Among 10 crystals of three elements, one is sought whose minimum direct gap is 1.3 eV, within 0.1 eV. Each candidate is calculated in turn, using LDA in FLEUR. All structures had first been relaxed with PBEsol.

The table lists each candidate with its mean atomic mass, which is already known.

\begin{tabular}{lrr}
\hline
candidate & structure & mean atomic mass (u) \\
\hline
Rb2TeCl6 & Fm-3m & 56.80 \\
LiBeSb & P4/nmm & 45.90 \\
MgWO4 & P2/c & 45.36 \\
SiPbC2 & P6\_3mc & 64.83 \\
CdTiO3 & R-3 & 41.65 \\
Pb3SeS2 & P-3m1 & 127.45 \\
ZnPtF6 & R-3 & 46.81 \\
Ba3Te2Se & P-6m2 & 124.36 \\
Al4As3P & Amm2 & 45.46 \\
Al3As2P & P3m1 & 43.63 \\
\hline
\end{tabular}

For crystals of three elements, a higher mean atomic mass mostly goes with a smaller minimum direct gap. The search uses this as a guide.

LiBeSb is the first candidate. Its minimum direct gap is 0.9 eV. This lies below the target. A crystal with a lower mean atomic mass is tried next: CdTiO3, at 41.65 u. The result is 3.1 eV. This lies above the target. A crystal with a higher mean atomic mass is tried next: Al4As3P, at 45.46 u. The result is 1.3 eV. With 1.3 eV, Al4As3P meets the target of 1.3 eV. In total, three runs were needed.